This brief looks for the biaxial strain in the (001) plane at which CdHgS2 (P-4m2) has a maximum zone-centre phonon frequency without LO shift of 266.4 cm⁻¹, to within 0.5 cm⁻¹. The calculations use PBE and are run with CP2K 2026.2. For reference, the available settings are -2.25, -1.5, -0.75 and 0 %, and no others.

The search starts at 0 %, with a result of 263.1 cm⁻¹.

Since the first run already used the outermost setting and fell short, only one side of the range is left to try. With −0.75 %, the value comes out at 266.3 cm⁻¹.

The value is now close enough to 266.4 cm⁻¹, and the search ends after two runs.